The question is which of 9 crystals that contain phosphorus has an effective hole mass of 0.214 mₑ, within 0.008 mₑ. I calculate the effective hole mass for one candidate at a time with mBEEF in VASP.

From earlier calculations I already have the band gap for every candidate:

| candidate | band gap (eV) |
|---|---|
| InPF6 (R-3) | 5.3 |
| Al2GaP2N (Imm2) | 1.2 |
| Cd2SiSnP4 (I-4) | 1.7 |
| NaLi2P (Heusler) | 2.2 |
| ZnGeSbP (I2_12_12_1) | 0.4 |
| ZnAlPS (R3m) | 2.9 |
| Al2GaSbP2 (Imm2) | 1.2 |
| ScPdP (half-Heusler) | 0.8 |
| BP (wurtzite) | 1.4 |

In earlier results for crystals that contain phosphorus, the ones with a larger band gap have mostly shown a larger effective hole mass. This guides which candidate I try next.

The first candidate is Al2GaP2N, which gives 0.364 mₑ. The value is above the target. I move to ScPdP, whose band gap is smaller (0.8 eV), and obtain 0.216 mₑ. This is the crystal sought. The search is complete.